The band gap of crystals that contain antimony compared with a target value

Among 11 crystals that contain antimony, the question is which has a band gap of 0.57 eV, within 0.08 eV. To answer it, candidates are calculated in turn with r2SCAN+D3(BJ) in GPAW.

Values of the formation energy for all candidates, known from earlier calculations, are given here.

| candidate | structure | formation energy (eV/atom) |
|---|---|---|
| Bi2Sb4Te8Se | Cm | -0.1858 |
| Sb2AsTeSe | C2/m | -0.1071 |
| Bi3SbTe3SeS2 | Cm | -0.3098 |
| VSbS4 | P2/m | -0.6554 |
| InBi2SbTe6 | Cm | -0.2526 |
| SbI3 | R-3 | -0.6582 |
| VGe2Sb | P3m1 | 0.3109 |
| Sb4Se3S3 | Pm | -0.3329 |
| TaNbSb2C4 | P3m1 | 0.5866 |
| BiSbS2I2 | Pmn2_1 | -0.6066 |
| B2SbN | Cmm2 | 0.6090 |

Within crystals that contain antimony, the band gap has mostly been smaller where the formation energy is higher, according to earlier results. This rule, limited to crystals that contain antimony, steers the choice of candidates.

We begin with SbI3. Its band gap comes out as 2.28 eV. The value is too high. A higher formation energy should help, so VGe2Sb (0.3109 eV/atom) is next. Its result is 0.00 eV. Because this is too low, we try Sb2AsTeSe, which has a lower formation energy (-0.1071 eV/atom), and obtain 0.00 eV. The result falls short, and the next choice is Bi3SbTe3SeS2, whose formation energy of -0.3098 eV/atom is lower. It yields 0.45 eV. The last two points, on a straight line, reach the target at a formation energy near -0.3639 eV/atom. The nearest candidate still untried is Sb4Se3S3 (-0.3329 eV/atom), which gives 1.10 eV. The search stops here without a result. Applied to the results so far, the rule used in this search narrows the formation energy of the wanted crystal to the interval from -0.3329 eV/atom to -0.3098 eV/atom. No untried candidate lies in that interval. The closest computed value is 0.45 eV, which is that of Bi3SbTe3SeS2.